The task is to find the pressure at which W (bcc) has a Fermi velocity of 8.69 ×10⁵ m/s, to within 0.01 ×10⁵ m/s. The calculations use r2SCAN in Quantum ESPRESSO. A relaxation with PBEsol preceded these calculations and provided the crystal structures. Only the following settings are available for runs: 0, 2.5, 5 and 7.5 GPa.

A first calculation at 2.5 GPa yields 8.57 ×10⁵ m/s. We are below the target and do not yet know in which direction the value rises, so a second run is made at 5 GPa. It yields 8.63 ×10⁵ m/s. If the value changes linearly, the target lies at about 7.5 GPa. So we take 7.5 GPa, the nearest setting, and find 8.69 ×10⁵ m/s. This result is close enough to the target of 8.69 ×10⁵ m/s, and we stop here after three runs.